**Finding the biaxial strain in the (001) plane that gives MgZn2Sn3O6 (Pm) its target minimum direct gap**

For MgZn2Sn3O6 (Pm), we are looking for the biaxial strain in the (001) plane that gives a minimum direct gap of 1.53 eV within 0.01 eV. Each run is a PBE+D3(BJ) calculation in VASP. We can carry out the calculations at -1.5, -1, -0.5 and 0 %, and at no other settings.

Starting from 0 %, we get 1.60 eV.
A value that is too high from the very end of the range narrows things down to one side. Our next run therefore used -1 %, and it returned 1.44 eV.
The linear estimate from the two most recent runs is about -0.44 %, so we went to the nearest available setting, -0.5 %. That gives 1.53 eV.
With that inside the tolerance, we can stop. The search used three runs altogether.